The task is to locate the shear strain between [11-20] and [1-100] at which KNbO3 (R3m) reaches a band gap of 1.97 eV, with a tolerance of 0.02 eV. Calculations were done with PBEsol in the unnamed code. Only the following settings can be checked: 0, +1.5, +3 and +4.5 %.

At +3 %, the starting point, the result is 2.02 eV. That is too high, and one run does not show which way to go. A second run at +1.5 % gives 2.10 eV.

Drawing a straight line through the last two results puts the target near +3.9 %. At +4.5 %, the nearest setting available, the result is 1.94 eV. No available setting meets the target. Neighbours +3 % and +4.5 % bracket 1.97 eV, yet both miss the tolerance. Closest: +4.5 %, at 1.94 eV. Linear interpolation puts the target at about +3.9 %.

All runs described above are listed below in the order they were made.

```
strain (%)  band gap (eV)
3                    2.02
1.5                  2.10
4.5                  1.94
```